Which of 14 crystals of space group Cm has a band gap of 0.71 eV, within 0.10 eV? We calculate the band gap with PBE in VASP, one candidate at a time.

The following table collects the formation energy of the candidates, as obtained in earlier calculations.

| candidate | formation energy (eV/atom) |
|---|---|
| Al3In4BN8 | -0.339 |
| W4Si5Ge3 | -0.157 |
| Zn3CdTe2SeS | -0.544 |
| Pb6TeSe3S2 | -0.477 |
| Co5NiPd | 0.050 |
| Si6Ge5Sn | 0.051 |
| MgZnAl3InO8 | -2.440 |
| Ga4Sb2AsP | -0.234 |
| Y2ScBN4 | -1.253 |
| MgCd2O3 | -1.548 |
| MnSnSbAsO8 | -1.297 |
| TaNb2C3 | -0.213 |
| Ni7PtSi8 | -0.519 |
| Lu3GaO6 | -3.111 |

Among crystals of space group Cm, a higher formation energy has mostly gone with a smaller band gap in earlier results. This guides which candidate to try next. The first candidate is Ni7PtSi8, and its band gap comes out as 0.00 eV. This is too low, so we move to a crystal with a lower formation energy: Y2ScBN4, with -1.253 eV/atom. It gives 1.60 eV. We next take Zn3CdTe2SeS, whose formation energy of -0.544 eV/atom is closest to the linear estimate of -0.845 eV/atom from the last two results. It gives 0.66 eV. The result is within the tolerance, so this is the crystal we were looking for.